# Biaxial strain in the (010) plane required for a target volume per atom in WMo (Cmmm)

At which biaxial strain in the (010) plane does WMo (Cmmm) have a volume per atom of 15.4 Å³, within 0.1 Å³? This is determined with LDA calculations in GPAW 26.7.0. Calculations can be set up at 0, +1.5, +3 and +4.5 % and at no other settings.

At +4.5 %, the result is 15.9 Å³. The current value is too high, and stretching a crystal usually gives it more volume. The search therefore moves to +1.5 %. The result there is 15.4 Å³. This is close enough to 15.4 Å³. The search is complete.